The question here is at which biaxial strain in the (11-20) plane the mean nearest-neighbour distance of Ti8C5 (R-3m) reaches 2.100 Å, within 0.001 Å. Calculations with r2SCAN+D3(BJ)-ATM in the unnamed code answer it. One thing to be aware of is that the setting cannot be varied freely. Runs are possible at -1, -0.5, 0, +0.5 and +1 % and at no other values.

At 0 %, the starting point, the result is 2.106 Å. The current result is too high, and stretching a crystal usually moves its atoms apart. Putting those two together, the next setting to try was -1 %. It gave 2.095 Å. If the value changed linearly, the target would be reached near -0.55 %. So the next run is at -0.5 %, the nearest setting available, giving 2.100 Å. Since this is within the tolerance, the search is finished, with three runs in total.